# Volume per atom of AlGaIn2N4 (P3m1) as a function of biaxial strain in the (0001) plane

At what biaxial strain in the (0001) plane does the volume per atom of AlGaIn2N4 (P3m1) come to 13.284 Å³, within 0.020 Å³? To answer this, we carried out PBEsol calculations with Quantum ESPRESSO. The setting can take only the values -1, -0.5, 0, +0.5 and +1 %, and no other values were available for the calculations.

A first run at 0 % gives 13.109 Å³. Our value is too low. We know that stretching a crystal usually gives it more volume, so the next setting to try is +1 %, and it yields 13.290 Å³.

With this, the target of 13.284 Å³ is met within the tolerance, and the search is finished after two runs. Interpolation between the runs suggests that the value equals 13.284 Å³ at about +0.967 %.